Task: find the biaxial strain in the (0001) plane at which GaInSb2 (P3m1) has an in-plane stress of −0.99 GPa, give or take 0.20 GPa. Each run uses PBEsol in VASP. We can only run the calculations at -2, -1, +1 and +2 %.

At +1 %, the starting point, the value is 0.97 GPa. The result so far is too high. Physics gives a guide here: more stretching needs more tensile stress. Following it, we choose −1 % and obtain −1.01 GPa. The result falls within the tolerance. No further runs are needed. To hit −0.99 GPa exactly, one would need about −0.98 %, by interpolation between the runs.